**Searching over biaxial strain in the (100) plane for a target in-plane stress in La2CuRuSb4 (P-4m2)**

I looked for the biaxial strain in the (100) plane at which La2CuRuSb4 (P-4m2) has an in-plane stress of -1.0 GPa, allowing 0.1 GPa either way, and used MACE-MPA-0 in MACE for every run. The available settings are -1, -0.5, +0.5 and +1 %. No runs are possible between or beyond these values.

The first run, at -0.5 %, gave -0.5 GPa. The value so far is too high. Since more stretching needs more tensile stress, I moved to -1 %, which gave -0.9 GPa. Since this lies within the tolerance, no further runs were needed. The search took two runs in total.